A search among crystals that contain nickel for a chosen formation energy

The task is to find, among 12 crystals that contain nickel, one with a formation energy of -0.29 eV/atom, within 0.03 eV/atom. Candidates are calculated one after another with PBEsol in CP2K 2026.2.

The following table lists the candidates together with their known mean atomic mass.

```
candidate,mean atomic mass (u)
Ni7PdPtRu3 (Pmmm),84.63
Al3NiAg2 (P4/mmm),59.23
Ga4CdNiBi4 (C222),128.59
FeNiSi (Cmcm),47.54
Ni2IrRuSi4 (Pm),65.38
NiRuGe4 (R-3m),75.05
Ni2HgGe (Heusler),97.65
Co2NiSi6 (P-3m1),38.34
NiCu4Sn (C2),71.93
NiPdSi (Amm2),64.40
CrNi4 (I4/m),57.35
NiRu3 (Immm),90.48
```

We can use a trend from earlier results for crystals that contain nickel: those with a higher mean atomic mass mostly show a higher formation energy.

First, Al3NiAg2 is calculated, with a result of -0.25 eV/atom. This is too high, so we move to a crystal with a lower mean atomic mass: CrNi4, with 57.35 u. It gives -0.02 eV/atom. With CrNi4, the result moved the wrong way. The rule of thumb is only a rough guide, and the mean atomic mass is not all that matters. We carry on. Because the last result is too high, the next choice is Co2NiSi6, a crystal with a lower mean atomic mass (38.34 u). It gives -0.50 eV/atom. From a straight line through the two most recent results, the target corresponds to a mean atomic mass of about 46.66 u. The closest remaining crystal is FeNiSi (47.54 u), with a result of -0.30 eV/atom. This matches the target of -0.29 eV/atom within the tolerance, so this crystal is the one we were looking for, found after four runs.